The task is to find, among 15 crystals of space group Cm, a crystal with a minimum direct gap of 1.6 eV, to within 0.1 eV, calculating one candidate at a time with PBE in GPAW. Each candidate's formation energy is already known from earlier calculations, and the table below lists them:

| candidate | formation energy (eV/atom) |
|---|---|
| Ge2Bi2Te5 | -0.11 |
| Sc2HfSiO7 | -3.24 |
| Hg4B3SbO10 | -1.26 |
| ZnCd3Te4 | -0.45 |
| Hg2Pb2Te3Se | -0.28 |
| Al2In2BP5 | -0.29 |
| ZrSiC2 | -0.21 |
| Na3Li2Ag3Se4 | -0.67 |
| MgPb4Se2S3 | -0.68 |
| Mg2Hg3Te4S | -0.50 |
| Al6SbAs4P | -0.44 |
| Zn2Cd3TeSe4 | -0.61 |
| ZrHfPb2O6 | -2.50 |
| Tl6SbAsO6 | -0.81 |
| YAl2N3 | -1.25 |

So, going by earlier results for crystals of space group Cm, a higher formation energy mostly means a smaller minimum direct gap, and that is how the candidate is chosen.

1. Our first pick is Sc2HfSiO7. It comes out at 4.6 eV.
2. We're above the target, so we pick Hg4B3SbO10, whose formation energy of -1.26 eV/atom is higher. That gives 1.6 eV.

With that result, close to 1.6 eV, this crystal is the one the search was looking for.